The question: which of 14 scandium vacancies has a defect formation energy of 8.2 eV, within 0.3 eV? The defect formation energy is calculated with SevenNet-0 in SevenNet 0.13.0, one candidate at a time. The following table lists the maximum shift of a host atom of the candidates. All values come from earlier calculations.

```
candidate  crystal structure                                                               defect  max. shift of a host atom (Å)
MgScGaO4                 R3m                                         Sc vacancy, cell of 27 atoms                          0.481
ScTaN2              P6_3/mmc                                         Sc vacancy, cell of 31 atoms                          0.072
Sc3InN4                 R-3m                           Sc vacancy (site 2 of 2), cell of 31 atoms                          0.133
YSc2Al2N5                R3m                           Sc vacancy (site 2 of 2), cell of 39 atoms                          0.158
Sc4InN5                 R-3m                           Sc vacancy (site 2 of 2), cell of 29 atoms                          0.177
Sc5N4                   R-3m                           Sc vacancy (site 1 of 3), cell of 35 atoms                          0.127
ScAl2GaO6                 R3                                         Sc vacancy, cell of 39 atoms                          0.213
Sc2CO                   R-3m                                         Sc vacancy, cell of 27 atoms                          0.237
Sc2AlInO6                 R3                           Sc vacancy (site 2 of 2), cell of 39 atoms                          0.260
SrSc2O4                 Cmcm                                         Sc vacancy, cell of 41 atoms                          0.321
ScTaO4                  Cmmm  Sc vacancy, −3% biaxial strain in the (100) plane, cell of 23 atoms                          1.080
YSc2In3N6                 Cm                           Sc vacancy (site 1 of 2), cell of 23 atoms                          0.180
CuScO2                  R-3m                                         Sc vacancy, cell of 27 atoms                          0.292
ScAlIn2O6              P-6m2                                         Sc vacancy, cell of 39 atoms                          0.253
```

We know something from earlier results. In scandium vacancies, the defect formation energy is mostly higher when the maximum shift of a host atom is larger. The search uses this.

We calculate the Sc vacancy in YSc2In3N6 first. Its defect formation energy is 7.0 eV. The result is too low. The Sc vacancy in Sc2AlInO6 has a larger maximum shift of a host atom, namely 0.260 Å. It comes out at 12.4 eV. Linear estimate from the last two results: maximum shift of a host atom about 0.198 Å. Closest remaining candidate the Sc vacancy in ScAl2GaO6 (0.213 Å) gives 12.3 eV. The search ends here without a match. From the results so far and the rule that guided the search, the wanted crystal should have a maximum shift of a host atom between 0.180 Å and 0.213 Å. None of the untried candidates has a maximum shift of a host atom in that range. The closest result was that of the Sc vacancy in YSc2In3N6, at 7.0 eV.